This section identifies which of 12 crystals of space group Immm has a Fermi velocity of 3.590 ×10⁵ m/s, within 0.200 ×10⁵ m/s. We calculated candidates one by one with PBE in SIESTA. All structures were first relaxed with PBEsol.

The mean atomic mass of each candidate is known and given in the table.

```
candidate  mean atomic mass (u)
CoMo3                     86.70
VPt2                     147.03
VNi2                      56.11
PtRu2                    132.41
Co2Pd                     74.76
Cu2Pt                    107.39
WMo3                     117.92
In3Ni                    100.79
AlCo2Rh                   61.94
NbPt2                    161.02
Ni2Pd                     74.60
Ni2Pt                    104.16
```

Among crystals of space group Immm, a higher mean atomic mass mostly goes with a higher Fermi velocity, according to earlier results. This trend guided the search.

1. We began with NbPt2, which gives 6.271 ×10⁵ m/s.
2. The result exceeds the target. WMo3, with its lower mean atomic mass of 117.92 u, gives 7.317 ×10⁵ m/s.
3. WMo3 does not follow the rule of thumb, since its result lies further from the target. The mean atomic mass is not the only factor. To lower the result, we chose VNi2, whose mean atomic mass is lower (56.11 u). This gives 3.515 ×10⁵ m/s.

This crystal meets the target of 3.590 ×10⁵ m/s, and the search ends.